**The volume per atom of crystals of space group Cmcm: a search for a given value**

Calculations with r2SCAN in the unnamed code are performed on one candidate at a time to find which of 10 crystals of space group Cmcm has a volume per atom of 9.464 Å³, within 0.600 Å³. The following table gives the mean atomic mass of every candidate, which is known in advance.

| candidate | mean atomic mass (u) |
|---|---|
| MgSiO3 | 20.08 |
| Al3NiCuRh | 51.02 |
| HfPb2 | 197.63 |
| ZrGe2 | 78.83 |
| BaMgSO | 52.42 |
| Al2SiO5 | 20.26 |
| WO3 | 57.96 |
| Rb2PbO3 | 71.02 |
| Ta3Ru | 160.98 |
| ZrSn2 | 109.55 |

For crystals of space group Cmcm, it is known from earlier results that the volume per atom is mostly larger where the mean atomic mass is higher. This relation served as a guide in the search. The search is begun with BaMgSO, giving 20.460 Å³. This result is too high, so a crystal with a lower mean atomic mass is taken next: Al2SiO5, with a mean atomic mass of 20.26 u. It gives 9.198 Å³. This crystal is therefore the one that was sought, and the search was concluded after two runs.